The biaxial strain in the (001) plane at which SrHfTa2O8 (Cm) attains a density of 7.877 g/cm³, within 0.020 g/cm³, is sought through calculations with PBEsol in VASP. The computed data cover only the settings -1.5, -0.75, 0, +0.75 and +1.5 %.

Initially, at 0 %, the value is 7.753 g/cm³. It is known that stretching a crystal usually lowers its density. As the value obtained so far is too low, -1.5 % is chosen next and yields 7.980 g/cm³. By a straight line through the two latest runs, the target lies at about -0.82 %, so -0.75 % is next, giving 7.870 g/cm³. This meets the target within the tolerance and concludes the search.

A complete list of the runs, in the order made, follows.

| strain (%) | density (g/cm³) |
|---|---|
| 0 | 7.753 |
| -1.5 | 7.980 |
| -0.75 | 7.870 |